We look for the biaxial strain in the (001) plane that brings the volume per atom of GaAlSb2 (P-4m2) to 27.7 Å³ (tolerance 0.1 Å³), calculating with PBEsol+D3(BJ) in VASP 6.6.1. Only a fixed set of settings can be run here: -1.2, 0, +1.2 and +2.4 %.

We start at 0 % and get 28.1 Å³. The value so far is too high. Since stretching a crystal usually gives it more volume, the next setting to try is -1.2 %. It gives 27.7 Å³. Close enough to the target of 27.7 Å³. The search ends after two runs.